Finding the pressure that gives SiHCl2 (P2_1/c) a set band gap

Goal: a band gap of 4.677 eV ± 0.020 eV for SiHCl2 (P2_1/c), by varying the pressure. Calculations: EV93, VASP. Structures: relaxed with r2SCAN+rVV10 before these calculations. The search is restricted to the settings 0, 2, 4 and 6 GPa.

The first run, at 0 GPa, gives 5.031 eV. Since the first run, at an end setting, already gave a value that is too high, only one side is left. Next: 4 GPa, giving 4.774 eV. A straight line through the last two runs reaches the target near 5.5 GPa. The nearest available setting, 6 GPa, gives 4.666 eV. The result is close enough to 4.677 eV, so the search is complete after three runs.